Among 12 crystals of two elements, one is sought whose bulk modulus equals 58.87 GPa, to within 4.00 GPa. Candidates are calculated one after another with PBE, using CP2K. The mean nearest-neighbour distances of the candidates are known from previous calculations and are given below.

```
candidate,mean nearest-neighbour distance (Å)
MnCd (CsCl type),2.8821
ScRu (CsCl type),2.7792
ZnO (rock salt),2.1728
Zn3Au (Cu3Au type),2.7994
SiC (wurtzite),1.8913
YZn (CsCl type),3.1059
ZrZn3 (Fm-3m),2.7800
AgSe3 (Im-3m),2.7951
ZnSe (rock salt),2.6917
Ti3Ag (Cu3Au type),2.8989
YTl (CsCl type),3.2933
Al2Ni (I4/mmm),2.5488
```

In crystals of two elements, a larger mean nearest-neighbour distance has usually been associated with a lower bulk modulus. This observation, limited to crystals of two elements, guides the order in which candidates are examined. The initial candidate, ZnO, gives a value of 163.17 GPa. The value lies above the target. The next candidate is therefore MnCd, with a larger mean nearest-neighbour distance of 2.8821 Å, and its calculation yields 64.95 GPa. The last two results, taken along a straight line, suggest a mean nearest-neighbour distance near 2.9260 Å. Among those not yet calculated, Ti3Ag comes closest at 2.8989 Å. Its result is 112.37 GPa. The result for Ti3Ag moved away from the target, contrary to the rule of thumb, which shows that the mean nearest-neighbour distance does not determine the outcome alone. The search continues nonetheless. As the result is too high, YTl is chosen next, its mean nearest-neighbour distance of 3.2933 Å being larger. It produces 55.94 GPa. Accordingly, this is the crystal sought, and no further candidates need to be examined.